A target band gap among crystals of space group Ima2

The aim of this search is to find which of 12 crystals of space group Ima2 has a band gap of 1.063 eV, within 0.100 eV. The band gap is calculated with PBE in CP2K for one candidate at a time. The geometries were taken from an earlier relaxation with PBEsol. The known values of the mean atomic mass for the candidates are collected in the following table.

| candidate | mean atomic mass (u) |
|---|---|
| GaTlTeSe | 120 |
| TiSnN2 | 49 |
| TiSiC2 | 25 |
| SiGeSn | 73 |
| SrTaP2Cl | 73 |
| SrTaP2I | 91 |
| MgZrN2 | 36 |
| GeO2 | 35 |
| CO2 | 15 |
| SrTaP2Br | 82 |
| Al3GaSbAs3 | 62 |
| GaBSO2 | 29 |

Earlier results for crystals of space group Ima2 indicate that a higher mean atomic mass mostly goes together with a smaller band gap. The choice of candidates was based on this.

The search begins with GaTlTeSe, for which the calculation gives 0.203 eV. The value falls short of the target, and the search therefore moves to a lower mean atomic mass. For SrTaP2I, with a mean atomic mass of 91 u, the result is 0.000 eV. Against the rule of thumb, SrTaP2I lies further from the target than the previous candidate. Evidently the mean atomic mass is not all that counts, and further candidates are considered. Since the result lies below the target, the next candidate should have a lower mean atomic mass. This is SiGeSn, with 73 u, and its calculation gives 0.000 eV. With the result too low, Al3GaSbAs3 is chosen next for its lower mean atomic mass of 62 u. It gives 0.534 eV. The last two results define a straight line that reaches the target at a mean atomic mass of about 51 u. Of the candidates not yet calculated, TiSnN2 (49 u) is closest, and its result is 1.035 eV. The result agrees with the target of 1.063 eV within the tolerance, and the search among the crystals ends here.